## Finding the biaxial strain in the (0001) plane that sets the minimum direct gap of Hf4SeS7 (P3m1)

The task is to find the biaxial strain in the (0001) plane at which Hf4SeS7 (P3m1) has a minimum direct gap of 1.09 eV, within 0.02 eV. Each trial is an r2SCAN+rVV10 calculation in VASP. The settings at which a run can be made are -2.25, -1.5, -0.75 and 0 %, and none besides.

The opening run is made at −1.5 %, and it returns 1.21 eV.

The value is above the target. One run alone does not show the direction to move in, so we try 0 % next and obtain 1.40 eV.

A straight line through the last two runs reaches the target at about −2.45 %. The nearest available setting is −2.25 %, which gives 1.09 eV.

This meets the target of 1.09 eV within the tolerance, and the search ends after three runs.